Using r2SCAN in VASP, we search for the biaxial strain in the (100) plane at which the volume per atom of Ge9Sn (Imm2) equals 22.9 Å³ to within 0.1 Å³. The calculations, however, can be carried out only at -3, -2, -1 and 0 %, so any answer has to come from among these settings.

The first run, at 0 %, gives 24.0 Å³. We know that stretching a crystal usually gives it more volume. With the current value too high, this points us toward −2 %, and the run there gives 23.2 Å³. By a linear estimate from the last two runs, the target should lie at about −2.8 %. The run at −3 %, the nearest setting available, gives 22.9 Å³. That falls within the tolerance, so no further runs are needed, and the search is complete after three runs.